Finding the strain along [010] under uniaxial stress that gives InAgBi (Imm2) its wanted mean nearest-neighbour distance

The aim is to find the strain along [010] under uniaxial stress at which InAgBi (Imm2) attains a mean nearest-neighbour distance of 3.094 Å, to within 0.002 Å. Calculations with WC in SIESTA provide the answer. We restrict the runs to -2, -1, 0, +1 and +2 %, and no intermediate settings are computed.

We begin at -2 % and obtain 3.088 Å. The search now has a value that is too low. Because stretching a crystal usually moves its atoms apart, it turns to 0 %, and this run produces 3.106 Å. A straight line through the last two runs reaches the target at about -1.3 %. The nearest available setting is -1 %, and it gives 3.098 Å. Neither -2 % nor -1 % brings the result within the tolerance, although the target of 3.094 Å lies between their values. The search therefore reports -1 % as the closest, with 3.098 Å, and estimates from a straight line between the two that the target lies at about -1.4 %.

All of these runs appear in the following table, in the order in which they were carried out.

```
strain (%),mean nearest-neighbour distance (Å)
-2,3.088
0,3.106
-1,3.098
```